## A search of crystals of two elements for a given maximum zone-centre phonon frequency without LO shift

We look for a maximum zone-centre phonon frequency without LO shift of 977.37 cm⁻¹, within 10.00 cm⁻¹, among 11 crystals of two elements. Each candidate gets its own revPBE calculation in GPAW.

Below are the candidates with their mean nearest-neighbour distance, taken from earlier calculations.

```json
[
  {"candidate": "VAl2", "structure": "P6/mmm", "mean nearest-neighbour distance (Å)": 2.59},
  {"candidate": "CeO2", "structure": "fluorite", "mean nearest-neighbour distance (Å)": 2.38},
  {"candidate": "BaSi2", "structure": "CdI2 type", "mean nearest-neighbour distance (Å)": 2.76},
  {"candidate": "InSb", "structure": "zinc blende", "mean nearest-neighbour distance (Å)": 2.89},
  {"candidate": "VH", "structure": "rock salt", "mean nearest-neighbour distance (Å)": 1.99},
  {"candidate": "CdF2", "structure": "fluorite", "mean nearest-neighbour distance (Å)": 2.40},
  {"candidate": "Al2Mo", "structure": "I4/mmm", "mean nearest-neighbour distance (Å)": 2.70},
  {"candidate": "Si7Sn", "structure": "P-43m", "mean nearest-neighbour distance (Å)": 2.43},
  {"candidate": "SiGe", "structure": "wurtzite", "mean nearest-neighbour distance (Å)": 2.44},
  {"candidate": "MgF2", "structure": "fluorite", "mean nearest-neighbour distance (Å)": 2.19},
  {"candidate": "IrRu", "structure": "P4/mmm", "mean nearest-neighbour distance (Å)": 2.72}
]
```

For crystals of two elements, mean nearest-neighbour distance and maximum zone-centre phonon frequency without LO shift mostly move in opposite directions in earlier results. A larger mean nearest-neighbour distance thus points to a lower maximum zone-centre phonon frequency without LO shift. This rule is limited to crystals of two elements.

For the first candidate, Al2Mo, the maximum zone-centre phonon frequency without LO shift is 303.33 cm⁻¹.

Below target. We move to a smaller mean nearest-neighbour distance and calculate VH, at 1.99 Å. This gives 979.89 cm⁻¹.

This crystal is the one we were looking for. The search ends after two runs.